This search looked for the share of Mo replaced by Ti that brought the lattice parameter a of Mo (bcc) to 3.194 Å, within 0.007 Å, using EAM calculations in LAMMPS 22 Jul 2025. Runs were possible only at 0, 25, 50, 75 and 100 %.

The first run, at 75 %, gave 3.251 Å. Since the result was too high and a single run did not show the direction, 50 % was tried next. The value there was 3.199 Å. That value was close enough to 3.194 Å, and the search stopped there, having taken two runs.